Choosing among crystals that contain zinc to match a set minimum direct gap

The aim is to find a crystal among 11 crystals that contain zinc whose minimum direct gap is 3.220 eV, accurate to 0.100 eV. Candidates are run one at a time with PBEsol in SIESTA. For the structures, we used geometries relaxed with HSE06. The following table lists the candidates together with their mean atomic mass, known beforehand.

| candidate | mean atomic mass (u) |
|---|---|
| Zn4CdSe3S2 (R3m) | 67 |
| Zn3Hg2Se5 (Imm2) | 99 |
| ZnSiN2 (Pna2_1) | 30 |
| ZnTe (P6_422) | 96 |
| TiZnO3 (R-3) | 32 |
| MgZnSe2 (I-42d) | 62 |
| LaZnPO (P4/nmm) | 63 |
| SrZn2P2 (P-3m1) | 56 |
| MgZn2CdS4 (I-42m) | 49 |
| ZnCN2 (I-42d) | 26 |
| ZnAg2SiTe4 (I-4) | 102 |

In earlier work on crystals that contain zinc, the minimum direct gap has generally been smaller where the mean atomic mass is higher, so we pick candidates with that in mind. The search begins with SrZn2P2, giving 0.967 eV. This is below the target, so we move to a crystal with a lower mean atomic mass, namely ZnCN2 (26 u), which gives 4.129 eV. The last two results, taken on a straight line, reach the target at a mean atomic mass of approximately 35 u. The candidate closest to this value is TiZnO3 (32 u), for which the result is 3.224 eV. This crystal is the one sought, which ends the search after three runs.